Which of 15 crystals that contain gallium has a band gap of 0.70 eV, within 0.10 eV? Candidates are calculated one at a time with PBEsol in VASP 6.6.1.

The table gives the known mean atomic mass for every candidate.

```
candidate	structure	mean atomic mass (u)
GaAlN2	Pmmn	31.18
AlGaBi2O6	R3	61.07
Al5GaSbAs5	Pm	58.42
Ga5InP6	Pmm2	54.11
GaPt5P	P4/mmm	153.73
GaIn2Sb2As	Imm2	102.97
AlGa3In2AsP5	Cm	57.97
Zn3GaN	Pm-3m	55.97
Ga2BP3	Imm2	40.53
Ga2Cd4AgIr	R3m	111.15
GaIn5As3N3	Cm	75.88
ZrGa2PbO6	R32	53.39
Sc2AlGa2N5	C2/m	32.64
AlGa2F9	P-3m1	28.12
Hf6Ga2Mo	P-62m	145.15
```

Earlier results are available for crystals that contain gallium. They show that the band gap mostly falls as the mean atomic mass rises, so a higher mean atomic mass points to a smaller band gap. This guides the selection.

Candidate 1 is Sc2AlGa2N5. Its band gap is 1.18 eV. This result is too high, so the next candidate should have a higher mean atomic mass. It is Ga2BP3, with a mean atomic mass of 40.53 u, and gives 0.67 eV. With 0.67 eV, Ga2BP3 meets the target of 0.70 eV. The search took two runs.